The aim is to find the biaxial strain in the (001) plane at which the mean nearest-neighbour distance of TaNbMo2As4 (Pm) reaches 2.5458 Å, within 0.0010 Å. This is determined from PBE calculations in VASP 6.6.1. Results can be obtained for -3.6, -2.4, -1.2 and 0 %, and for no setting in between or beyond.

At -1.2 %, the first calculation gives 2.5486 Å.

The next run uses -2.4 % and gives 2.5423 Å. It was chosen because the value so far is too high and stretching a crystal usually moves its atoms apart.

No setting meets the target. -2.4 % and -1.2 % are neighbouring settings whose results bracket 2.5458 Å, but neither lies within the tolerance. The closer one is -1.2 %, with 2.5486 Å. A straight line between the two results reaches 2.5458 Å at about -1.7 %.